### Finding the strain along [001] under uniaxial stress that sets the density of Y6NiI10 (P-1)

Which strain along [001] under uniaxial stress brings the density of Y6NiI10 (P-1) to 5.086 g/cm³ within 0.004 g/cm³? Runs with PBEsol in Quantum ESPRESSO 7.5 answer this. Calculations exist for -0.75, 0, +0.75 and +1.5 % and for no other settings.

At 0 %, the first run gives 5.139 g/cm³. So far the result is too high. We know that stretching a crystal usually lowers its density. This points to +1.5 %, which gives 5.085 g/cm³. The value is close enough. The search ends after two runs.